Using MACE-MPA-0 in MACE, runs at several settings of the biaxial strain in the (001) plane are made until the mean nearest-neighbour distance of TiMnPb2O6 (P4/mmm) lies within 0.0010 Å of 2.1252 Å. The available settings are limited to -2, -1, 0, +1 and +2 %.

At +2 %, the first run yields 2.1292 Å. So far the value is too high. The next setting, +1 %, is chosen on the side indicated by the fact that stretching a crystal usually moves its atoms apart, and it gives 2.1245 Å. The result lies within the tolerance, so the search stops here.